# Finding the biaxial strain in the (100) plane that gives TiSi (Cmmm) its wanted density

At which biaxial strain in the (100) plane does the density of TiSi (Cmmm) reach 4.406 g/cm³, within 0.009 g/cm³? Calculations with PBEsol in VASP answer this. The available runs use 0, +1, +2 and +3 %, and nothing lies in between.

At 0 %, the first calculation yields 4.473 g/cm³. So far the value is too high. We know that stretching a crystal usually lowers its density. This points to +2 % as the next setting, and it yields 4.386 g/cm³. Between 0 % and +2 % the value crosses the target, so we calculate at +1 % next and find 4.429 g/cm³. Since 4.406 g/cm³ falls between the results of the adjacent settings +1 % and +2 %, and both lie outside the tolerance, no setting succeeds. The nearest is +2 % with 4.386 g/cm³. A linear estimate puts the target at roughly +1.5 %.